**Finding the biaxial strain in the (001) plane that sets the density of Ga2In2Te3Se (Fmm2)**

We look for the biaxial strain in the (001) plane that brings the density of Ga2In2Te3Se (Fmm2) to 6.640 g/cm³. A deviation of 0.009 g/cm³ is allowed. The method is LDA, in GPAW 26.7.0. We can run the calculation at -2.25, -1.5, -0.75 and 0 % only.

Start at 0 %. The result is 6.517 g/cm³. At this point the value is too low. The next setting follows from a known fact: stretching a crystal usually lowers its density. So we take -1.5 %. This gives 6.642 g/cm³. This meets the target 6.640 g/cm³. No further runs are needed. By interpolation, the exact value of 6.640 g/cm³ lies at about -1.476 %.